The aim is to find, among 12 crystals of space group Imma, a crystal with a band gap of 2.30 eV, allowing 0.09 eV. Calculations with r2SCAN in VASP 6.6.1 are done for one candidate after another.

The formation energy of every candidate is already known from earlier calculations and is collected below.

\begin{tabular}{lr}
\hline
candidate & formation energy (eV/atom) \\
\hline
Sr2ZrHfP4 & -1.25 \\
ZrSnS4 & -1.09 \\
SrTiO3 & -3.50 \\
LiTaTeO6 & -2.05 \\
BaPdS2 & -1.24 \\
TiSnS4 & -0.94 \\
TiRu & -0.58 \\
HfSnS4 & -1.11 \\
ZnCdSiO4 & -2.03 \\
SrPdPt & -0.82 \\
Nb2CN & -0.97 \\
WSnSe4 & -0.34 \\
\hline
\end{tabular}

The choice of candidates is guided by earlier results for crystals of space group Imma, in which a higher formation energy usually came with a smaller band gap.

The first candidate is LiTaTeO6, and its band gap comes out as 3.02 eV. Being above the target, this result leads us to Sr2ZrHfP4, which has a higher formation energy of -1.25 eV/atom. The calculation returns 0.00 eV. A linear estimate from the last two results suggests a formation energy near -1.86 eV/atom. The closest remaining candidate is ZnCdSiO4, with -2.03 eV/atom, which yields 2.26 eV. That crystal meets the target within the tolerance, so the search concludes here, having taken three runs.